So we have 11 crystals of four elements to pick from. Target formation energy: -2.572 eV/atom, tolerance 0.100 eV/atom. Calculations are PBE in VASP, one crystal at a time. Each candidate has a known mean nearest-neighbour distance from earlier calculations. They are listed below.

```
candidate          mean nearest-neighbour distance (Å)
RbNaH2O2 (Pm)                                   1.5066
HgSnPN (P3m1)                                   2.2590
Sr2TiNbO6 (Fm-3m)                               2.1613
VMoSi2Ge2 (F222)                                2.5345
YBi2ClO4 (P4/mmm)                               2.4142
Ni3Ag2PdSn2 (Pm)                                2.6798
PtIr3SiGe3 (Pm)                                 2.4681
SrZrCu4Si4 (P4mm)                               2.4877
LaYCuO4 (Aem2)                                  2.0961
BiSb3Te3Se3 (Cm)                                2.9071
Li2GePbS4 (C2/m)                                2.4885
```

We look at earlier results for crystals of four elements. Those with a larger mean nearest-neighbour distance mostly show a higher formation energy. So we choose with that in mind.

Let's begin with YBi2ClO4. We get -2.060 eV/atom. Above target. Next is HgSnPN, whose mean nearest-neighbour distance is smaller, at 2.2590 Å. We get 0.491 eV/atom. With HgSnPN we drifted away from the target. So there's more to it than the mean nearest-neighbour distance. Let's continue. With the result too high, the search moves to LaYCuO4, whose mean nearest-neighbour distance of 2.0961 Å is smaller, and obtains -2.587 eV/atom. That is close enough to -2.572 eV/atom. We are done after three runs.